### Young's modulus across crystals that contain magnesium and choice of a crystal with the wanted value

Here the question is which of 8 crystals that contain magnesium reaches a Young's modulus of 26.66 GPa within 2.00 GPa, answered by calculating one candidate at a time with PET-OMAD-S in UPET. From earlier calculations, the mean nearest-neighbour distance is already known for every candidate. These values are collected below.

\begin{tabular}{lrr}
\hline
candidate & structure & mean nearest-neighbour distance (Å) \\
\hline
LaMg3 & Fm-3m & 3.233 \\
Na5Mg & P-62m & 3.523 \\
CsMgBi & P4/nmm & 3.276 \\
Mg3CdSeS3 & R3m & 2.475 \\
Y3MgTl2 & P-3m1 & 3.145 \\
Mg7CdSi4 & P-43m & 2.733 \\
MgGeAsP & I2\_12\_12\_1 & 2.414 \\
Mg4SiSn & P4/mmm & 2.798 \\
\hline
\end{tabular}

Since, for crystals that contain magnesium, a larger mean nearest-neighbour distance has mostly been found together with a lower Young's modulus, this trend served as a guide for the choice.

First in line is Mg4SiSn, yielding 72.18 GPa. The value lies above the target. The search therefore moves to Na5Mg, whose mean nearest-neighbour distance of 3.523 Å is larger, and obtains 10.64 GPa. The linear estimate based on the last two results is a mean nearest-neighbour distance of about 3.334 Å. Of the candidates not yet calculated, CsMgBi (3.276 Å) lies nearest and yields 26.09 GPa. This matches 26.66 GPa within the tolerance, and the search ends with this crystal.